**Screening of films with (10-10) faces for surface energy**

For 11 films with (10-10) faces, the question is which one reaches a surface energy of 0.212 J/m² within 0.050 J/m². One candidate after another is calculated with PET-OMAD-S, using UPET.

The following table lists the mean nearest-neighbour distance of each candidate, known from earlier calculations.

| candidate | crystal structure | film | mean nearest-neighbour distance (Å) |
|---|---|---|---|
| NaS(10-10) | P-62m | 4.4 Å | 2.42 |
| AlIn2P3(10-10) | P-3m1 | 6.6 Å | 2.53 |
| GaIn5N6(10-10) | P31m | 15.6 Å | 2.05 |
| LiMg2(10-10) | P-3m1 | 8.2 Å | 3.04 |
| AlCuO2(10-10) | P6_3/mmc | 9.9 Å | 1.85 |
| MgSn2Br6(10-10) | P-31m | 6.1 Å | 2.69 |
| SrLi4P2(10-10) | R-3m | 6.1 Å | 2.46 |
| AlSb(10-10) | wurtzite | 15.0 Å | 2.64 |
| Pd2Si(10-10) | P-62m | 11.2 Å | 2.42 |
| LiGaS2(10-10) | P-3m1 | 15.3 Å | 2.45 |
| ZrTa2C3(10-10) | P-3m1 | 11.0 Å | 2.13 |

For films with (10-10) faces, earlier results indicate that the surface energy is mostly lower where the mean nearest-neighbour distance is larger. This trend guides the choice. First in line is NaS(10-10). Its calculated surface energy is 0.433 J/m². Because the last result is too high, SrLi4P2(10-10) is chosen next for its larger mean nearest-neighbour distance, 2.46 Å. It yields 0.991 J/m². With SrLi4P2(10-10), the value moves away from the target despite the rule of thumb, so the mean nearest-neighbour distance cannot be all that counts. The search proceeds. Since the result exceeds the target, the next candidate is AlSb(10-10), with a larger mean nearest-neighbour distance of 2.64 Å. Its result is 0.536 J/m². According to a linear estimate from the last two results, the target corresponds to a mean nearest-neighbour distance of about 2.77 Å. The nearest remaining candidate is MgSn2Br6(10-10), at 2.69 Å, which yields 0.184 J/m². The result matches the target of 0.212 J/m² within the tolerance, so this is the crystal that was looked for.